From a set of 12 crystals of four elements, a crystal with a formation energy of −1.35 eV/atom (tolerance 0.05 eV/atom) is sought. The calculations are carried out with PBEsol in CP2K, for one candidate at a time.

Each candidate is listed below with its previously known mean atomic mass.

| candidate | structure | mean atomic mass (u) |
|---|---|---|
| HfZnGa2N4 | I-42m | 54.9 |
| ZnCdSn2O6 | R3 | 51.1 |
| TiNbAl12W2 | I4/mmm | 52.0 |
| Co3PtSi2Ge2 | Pm | 71.7 |
| AlGaAsP | R3m | 50.7 |
| AlGa2InO6 | R3 | 37.7 |
| La2GaInNi8 | P-6m2 | 77.7 |
| Ba2CdHgSe4 | Pmn2_1 | 112.9 |
| CaMgRh4O8 | F-43m | 43.1 |
| NiPd2WSi2 | P3m1 | 85.3 |
| GaIn6SbAs6 | R3m | 95.0 |
| Hf3Nb3Al6C10 | P-3m1 | 49.8 |

In earlier results for crystals of four elements, those with a higher mean atomic mass have, for the most part, a higher formation energy. The selection of candidates takes this into account.

1. The initial calculation, for NiPd2WSi2, returns −0.27 eV/atom.
2. That is too high, so the next candidate has a lower mean atomic mass: CaMgRh4O8, at 43.1 u. It gives −1.32 eV/atom.

This lies within the tolerance around the target of −1.35 eV/atom, so this crystal is the one sought. The search required two runs.